## Share of Ba replaced by Sr required for a given volume per atom of Ba (bcc)

Question: at which share of Ba replaced by Sr does the volume per atom of Ba (bcc) reach 50.565 Å³, within 0.400 Å³? Calculations with PBEsol in GPAW are used to answer it. The available settings are restricted to 0, 25, 50, 75 and 100 %.

Starting point: 50 %, with a result of 55.011 Å³. Too high. A second run at 0 % is needed to see which way the value moves. It gives 58.546 Å³.

Since the result moved away from the target, the search turns to 75 %. It gives 52.901 Å³. The last step moved the value in the right direction but not far enough. The next run goes further, to 100 %, and gives 50.808 Å³. That lies within the tolerance, so no further run is needed. Total: four runs.

The table that follows summarizes every run, in the order in which it was made.

```json
[
  {"share replaced (%)": 50, "volume per atom (Å³)": 55.011},
  {"share replaced (%)": 0, "volume per atom (Å³)": 58.546},
  {"share replaced (%)": 75, "volume per atom (Å³)": 52.901},
  {"share replaced (%)": 100, "volume per atom (Å³)": 50.808}
]
```